**The minimum direct gap of GaInN2 (R-3m) as a function of pressure**

In this example, runs with PBE in Elk 10.4.9 are made at different settings of pressure until the minimum direct gap of GaInN2 (R-3m) lies within 0.02 eV of 0.79 eV. The structures used here come from an earlier relaxation with PBEsol. Calculations are available only at the following settings: 0, 4, 8 and 16 GPa.

We begin at 0 GPa, which yields 0.70 eV. Since the first run sat at the end of the available range and fell short of the target, the remaining candidates all lie on one side. 4 GPa is taken next and yields 0.80 eV. The target is reached within the tolerance after two runs, and the search ends here. If the runs are interpolated, the setting that gives exactly 0.79 eV is about 3.60 GPa.